This entry searches for the strain along [001] under uniaxial stress at which Zn4SeS3 (Pm) has a volume per atom of 20.30 Å³, within 0.01 Å³. All runs use r2SCAN in VASP 6.6.1. Runs are available only at -0.75, 0, +0.75 and +1.5 %.

First run: 0 %, giving 20.32 Å³. The value is too high, and stretching a crystal usually gives it more volume. So -0.75 % comes next. It gives 20.26 Å³. The search ends without a match. -0.75 % and 0 % are neighbours, and 20.30 Å³ falls between their results. Neither is close enough. Closest: 0 % at 20.32 Å³. Linear interpolation puts the target near -0.25 %.